The question is which pressure brings the lattice parameter c of MgZnO2 (R3m) to 15.67 Å, within 0.01 Å. Each run uses rigid-ion Morse in LAMMPS 22 Jul 2025. The search is limited to runs at 0, 2, 4 and 8 GPa.

The first run, at 0 GPa, gives 15.81 Å.

It is known that pressure usually shortens the lattice parameters. With the current value too high, the next setting is 2 GPa, giving 15.74 Å.

On a straight line through the last two points, the target lies at about 4.0 GPa. A run at the nearest setting, 4 GPa, gives 15.67 Å.

This is within tolerance of the target, 15.67 Å, and the search ends after three runs.